The question is which of 11 films with (001) faces that contain tellurium has an electron affinity of 3.8 eV, within 0.1 eV. The electron affinity is calculated one candidate at a time with PBE in GPAW. Earlier calculations give the mean nearest-neighbour distance for every candidate. The following table lists them.

| candidate | crystal structure | film | mean nearest-neighbour distance (Å) |
|---|---|---|---|
| Mg2TeS(001) | – | 12 Å, S at the surface | 2.62 |
| KNaTe(001) | Pnma | 14.1 Å | 3.21 |
| Si5Te2O8(001) | – | 9 Å, Te at the surface | 1.73 |
| Mg2TeSe(001) | – | 12 Å, Se at the surface | 2.72 |
| PtBiTe(001) | P2_13 | 6.8 Å | 2.71 |
| BaSrTe2(001) | – | 13 Å, Ba at the surface | 3.35 |
| PbTe(001) | rock salt | 16.4 Å | 3.15 |
| SrSnTe2(001) | – | 13 Å, Sn at the surface | 3.13 |
| SrCaTe2(001) | – | 13 Å, Ca at the surface | 3.22 |
| SrTe(001) | – | 13 Å, Sr at the surface | 3.32 |
| GeTe(001) | Pnma | 6.4 Å | 2.69 |

The choice of candidates follows a trend seen in earlier results for films with (001) faces that contain tellurium. In these, a larger mean nearest-neighbour distance usually comes with a smaller electron affinity.

The search begins with GeTe(001), which gives an electron affinity of 4.1 eV.

Too high, so we move to a larger mean nearest-neighbour distance. The candidate is Mg2TeSe(001), at 2.72 Å. The calculation yields 3.8 eV.

The tolerance is met by this crystal. The search took two runs in total.